## Tuning the volume per atom of RbAlO2 (Fd-3m) by biaxial strain in the (111) plane

The aim is to determine at which biaxial strain in the (111) plane the volume per atom of RbAlO2 (Fd-3m) reaches 15.9 Å³, within 0.1 Å³. This is addressed with calculations at the PBEsol level in VASP. Calculations are available only at -1.6, -0.8, 0, +0.8 and +1.6 %.

A first calculation at 0 % yields 16.3 Å³. Stretching a crystal usually gives it more volume, as is known. As the value so far is too high, the search continues with -0.8 %, which produces 16.1 Å³. On a linear estimate from the last two points, the target would be met at about -1.60 %. A run at -1.6 %, the nearest setting available, gives 15.9 Å³. This lies within the tolerance, and no further runs are required.